Among 8 crystals of space group I-42d, we want the one whose minimum direct gap lies within 0.100 eV of 3.756 eV. We calculate the minimum direct gap for one candidate at a time with PW91, using GPAW 26.7.0. Before these calculations, all structures had been relaxed with PBE. The candidates and their known mean atomic mass are listed below.

| candidate | mean atomic mass (u) |
|---|---|
| AlAgSe2 | 73 |
| ZnSiP2 | 39 |
| AlAgS2 | 50 |
| AlCuSe2 | 62 |
| MgSiN2 | 20 |
| AgGaS2 | 60 |
| AlAgTe2 | 98 |
| LiBO2 | 12 |

In earlier results for crystals of space group I-42d, candidates with a higher mean atomic mass mostly showed a smaller minimum direct gap. That trend guides the selection here. Run 1: AgGaS2, giving 0.895 eV. That is below the target, so the next candidate should have a lower mean atomic mass: MgSiN2, whose mean atomic mass is 20 u. It gives 3.735 eV. This crystal falls within the tolerance of the target, so the search ends with it.